The phonon-limited electron mobility at 300 K of Al2InBN4 (P-42m) as a function of the strain along [001] under uniaxial stress

Calculations with Quantum ESPRESSO, using PBEsol, are employed to determine the strain along [001] under uniaxial stress at which the phonon-limited electron mobility at 300 K of Al2InBN4 (P-42m) equals 687.9 cm²/(V s) to within 7.0 cm²/(V s). Mobilities combine HSE06 bands (VASP) with GGA electron–phonon couplings (Quantum ESPRESSO). Calculations are, however, available only at -2, -1, 0, +1 and +2 %, so the answer must be drawn from these settings alone.

At 0 %, the calculation yields 763.2 cm²/(V s).

This is too high, and a single run does not show in which direction to proceed, so a second run is made at +1 %. It gives 797.4 cm²/(V s).

On a linear estimate, the target should be met at approximately −2.2 %. The closest setting on offer is −2 %, and there the result is 689.1 cm²/(V s).

With the target met to within the tolerance, nothing further is required.